Search among crystals of space group P4/mmm for a target volume per atom

Sought is the crystal among 11 crystals of space group P4/mmm with a volume per atom of 28.92 Å³, within 0.60 Å³. The volume per atom is calculated one candidate at a time with PBE in the unnamed code.

Known values of the mean atomic mass for all candidates are as follows.

```
candidate  mean atomic mass (u)
SiBBr                        40
Eu2MgSb2                    114
HfSi4                        58
WSe3                        105
TiB2                         23
Sr5AlO2                      62
Tl2S3                       101
Te                          128
SrHfO                        94
KRe3                        149
Si3Br                        41
```

In choosing among the candidates, use is made of the observation that, for crystals of space group P4/mmm, a higher mean atomic mass mostly goes with a larger volume per atom.

1. The search starts with Si3Br, for which 18.23 Å³ is obtained.
2. This is too low, so a crystal with a higher mean atomic mass is taken next: SrHfO, with 94 u. It gives 20.64 Å³.
3. Since the value is too low, Te is calculated next for its higher mean atomic mass of 128 u. The result is 32.79 Å³.
4. The linear estimate based on the last two results is a mean atomic mass of 117 u. Eu2MgSb2, with 114 u, is the closest candidate left, and 53.82 Å³ is obtained.
5. Contrary to the rule of thumb, Eu2MgSb2 lies further from the target, which shows that the mean atomic mass alone does not decide. The search goes on. Since the value is too high, Tl2S3 is calculated next for its lower mean atomic mass of 101 u. The result is 29.19 Å³.

With five runs made in total, this crystal is identified as the one sought.